We want to find the share of Zr replaced by Hf that brings the formation energy of ZrO2 (P2_1/c) to −3.4595 eV/atom, with a tolerance of 0.0020 eV/atom, using PBE calculations in the unnamed code. The setting cannot be varied freely here, because results can be obtained at 0, 25, 50, 75 and 100 % and at no other values.

We begin at 50 % and obtain −3.4407 eV/atom. Because the value is too high and one point fixes no direction, we take a second point at 0 %, where we find −3.4215 eV/atom.

The straight line through the two latest runs meets the target at about 99 %. Taking the nearest available setting, 100 %, we find −3.4606 eV/atom. The result is within the tolerance of the target, so we stop here, having made three runs.

To close the exercise, the table below summarizes each run in the sequence in which it was made.

```json
[
  {"share replaced (%)": 50, "formation energy (eV/atom)": -3.4407},
  {"share replaced (%)": 0, "formation energy (eV/atom)": -3.4215},
  {"share replaced (%)": 100, "formation energy (eV/atom)": -3.4606}
]
```